### Searching among oxygen vacancies for a given defect formation energy

We search 14 oxygen vacancies for a defect formation energy of 5.571 eV, allowing a deviation of 0.200 eV. The calculations, one candidate at a time, use PBEsol in the unnamed plane-wave code.

The following table shows the maximum shift of a host atom for each candidate, as obtained in earlier calculations.

| candidate | crystal structure | defect | max. shift of a host atom (Å) |
|---|---|---|---|
| InAgSe2O8 | C2/m | O vacancy (site 1 of 3), cell of 35 atoms | 0.42 |
| InCu7O4 | C2/m | O vacancy (3-fold site), cell of 23 atoms | 0.56 |
| Hf2GeSnO8 | Immm | O vacancy (next to 1 Ge, 1 Hf and 1 Sn), cell of 35 atoms | 0.61 |
| Si2GeSnO8 | Imm2 | O vacancy (site 3 of 4), cell of 35 atoms | 0.47 |
| Ti5Ge3O | P6_3/mcm | O vacancy, cell of 35 atoms | 0.08 |
| Ba6NO3F2 | C2/m | O vacancy (site 1 of 2), cell of 35 atoms | 0.12 |
| Hf2TiVO8 | P2/m | O vacancy (next to 2 Hf and 1 Ti), cell of 23 atoms | 0.18 |
| La2LuYO6 | Pm | O vacancy (next to 1 La, 2 Lu and 1 Y), cell of 29 atoms | 0.10 |
| Na4SnO4 | P-1 | O vacancy (site 3 of 4), cell of 35 atoms | 0.57 |
| ScZnAlO4 | R3m | O vacancy (next to 1 Al and 3 Zn), −3% biaxial strain in the (0001) plane, cell of 27 atoms | 0.28 |
| Ga2O3 | R-3c | O vacancy, cell of 39 atoms | 0.29 |
| SiO2 | Ima2 | O vacancy (site 3 of 3), cell of 35 atoms | 0.34 |
| Ba2Cu3O5 | Cmmm | O vacancy (site 3 of 3), cell of 49 atoms | 0.20 |
| YScSiO5 | C2 | O vacancy (site 9 of 10), cell of 31 atoms | 0.21 |

Since earlier results for oxygen vacancies show that those with a larger maximum shift of a host atom mostly have a lower defect formation energy, we let the maximum shift of a host atom guide our choice.

Our first choice is the O vacancy in Ba6NO3F2. Its defect formation energy is 5.974 eV. Because the value is above the target, we look for a larger maximum shift of a host atom and take the O vacancy in Hf2TiVO8 (0.18 Å). Its result is 5.686 eV. This is the crystal we wanted, found after two runs.